The aim is to find, among 9 crystals of three elements, one with a volume per atom of 14.5 Å³, within 0.6 Å³. Candidates are calculated one after the other with PBE+U in VASP. Candidates, with their mean atomic mass as already known:

```
candidate,structure,mean atomic mass (u)
Ba2EuGe2,P4_32_12,114.4
Li5CrO4,Pmmn,15.1
Y3FeO6,Cmc2_1,41.9
Eu2Ga10Os3,P4/mbm,104.8
Ba2Mn7F18,P-1,37.1
NdEu2Pt9,R-3m,183.7
Rb6MnO4,P6_3mc,57.4
Hf3GeO8,Pm-3m,61.3
Gd5SiGe2,Cmcm,119.9
```

Previous results on crystals of three elements indicate that the volume per atom is mostly larger when the mean atomic mass is higher. This trend directs the search.

The calculation for Eu2Ga10Os3 comes first and yields 17.8 Å³.

Too high. A crystal with a lower mean atomic mass is chosen, Rb6MnO4 (57.4 u), and gives 23.1 Å³.

With Rb6MnO4, the value moved away from the target instead of toward it. The mean atomic mass is only a rough guide. The search proceeds. Since the value is above the target, the search moves to a lower mean atomic mass. Li5CrO4, at 15.1 u, yields 10.1 Å³.

The last two results define a straight line that reaches the target at a mean atomic mass of about 29.4 u. The next candidate, Ba2Mn7F18 (37.1 u), gives 14.6 Å³.

The crystal meets the criterion, so no further candidate is needed. Total: four runs.